Which of 11 crystals of space group C2/m has a band gap of 2.7 eV, within 0.2 eV? We calculate the band gap with SCAN in VASP 6.6.1, one candidate at a time. Note the two steps: the structures were relaxed with LDA, and the properties were calculated afterwards with a different method. Before the search begins, the mean atomic mass is known for every candidate. The table lists these values.

```
candidate,mean atomic mass (u)
La2AlGaS6,56.69
HfSn3O8,55.22
HfGe3O8,43.70
AlGaO3,28.94
Hf4ZnPt,162.40
La2AlGaSe6,84.84
ZnCo2Au,95.05
La2AlGaO6,47.05
Zr4ZnPt,104.23
BaCO3,39.47
Pb4Te2SeS,149.38
```

Among crystals of space group C2/m, earlier results suggest that the band gap is mostly smaller when the mean atomic mass is higher. The search makes use of this trend.

A first calculation for Zr4ZnPt gives 0.0 eV.

The value lies below the target. We therefore choose a crystal with a lower mean atomic mass, namely BaCO3 (39.47 u), which gives 4.8 eV.

The linear estimate from the last two results is a mean atomic mass of about 67.80 u. The closest remaining candidate is La2AlGaS6, with 56.69 u, and it yields 1.1 eV.

From a linear estimate, a mean atomic mass of about 49.24 u should hit the target. Of the remaining crystals, La2AlGaO6 is closest at 47.05 u, and its result is 4.5 eV.

Drawing a straight line through the previous two points, the target should be near a mean atomic mass of 52.15 u. The nearest remaining candidate is HfSn3O8, at 55.22 u, which gives 2.7 eV.

The search ends here, as this crystal matches what we were looking for.